Which of 9 crystals of space group Pmm2 that contain lead has a density of states near the Fermi level of 0.17 states/eV per atom, within 0.01 states/eV per atom? The density of states near the Fermi level is calculated with r2SCAN in VASP 6.6.1, one candidate at a time.

The table below lists the volume per atom of each candidate, taken from earlier calculations.

```json
[
  {"candidate": "GeSnPbC", "volume per atom (Å³)": 23.5},
  {"candidate": "Si5Pb3", "volume per atom (Å³)": 26.8},
  {"candidate": "HgPbTeS", "volume per atom (Å³)": 30.4},
  {"candidate": "BaPbNCl", "volume per atom (Å³)": 27.3},
  {"candidate": "Si2Sn3Pb3", "volume per atom (Å³)": 33.4},
  {"candidate": "Zn3Ag3Pb2", "volume per atom (Å³)": 20.2},
  {"candidate": "Ge7Pb", "volume per atom (Å³)": 24.9},
  {"candidate": "RuPbBi2O6", "volume per atom (Å³)": 16.4},
  {"candidate": "Ge5Pb3", "volume per atom (Å³)": 29.4}
]
```

Guiding the choice here is a trend from earlier results for crystals of space group Pmm2 that contain lead, in which a larger volume per atom mostly comes with a lower density of states near the Fermi level.

For the first candidate, Si5Pb3, the result is 0.21 states/eV per atom. Since the result is too high, HgPbTeS is chosen for its larger volume per atom (30.4 Å³). It gives 0.04 states/eV per atom. From a linear estimate through the last two results, the target lies near a volume per atom of 27.6 Å³. The closest remaining candidate is BaPbNCl, at 27.3 Å³, giving 0.25 states/eV per atom. The last two results, joined by a straight line, suggest a volume per atom near 28.5 Å³. Next is Ge5Pb3 (29.4 Å³), the closest remaining, with 0.17 states/eV per atom. Here the result falls within the tolerance, identifying this crystal as the one looked for.